**Reaching a target density in InTlGeI3Cl3 (R3m) by varying the biaxial strain in the (0001) plane**

The task is to find the biaxial strain in the (0001) plane that brings the density of InTlGeI3Cl3 (R3m) to 5.17 g/cm³, within 0.01 g/cm³. Each run is a rev-vdW-DF2 calculation in VASP 6.6.1. Runs are available only at -3, -2, -1 and 0 %.

The first run, at 0 %, gives 5.01 g/cm³. So far the value is too low. We know that stretching a crystal usually lowers its density. The search therefore moves to -1 %. The result is 5.09 g/cm³. Draw a straight line through the last two results. It meets the target near -2.0 %. We run the nearest setting, -2 %, and get 5.17 g/cm³. The result is close enough to 5.17 g/cm³. The search is complete after three runs.